The question here is at which biaxial strain in the (0001) plane the minimum direct gap of Si (P6_3/mmc) reaches 1.082 eV, within 0.030 eV. We'll answer it with SCAN calculations in VASP. The runs are limited to 0, +1, +2 and +3 %, with nothing in between.

Starting at +3 %, we get 0.895 eV. Here the first run already used the outermost setting and landed too low. With only one side left to try, we take +2 %, and the result is 1.077 eV. This is close enough to 1.082 eV, within the tolerance, so the search is done after two runs.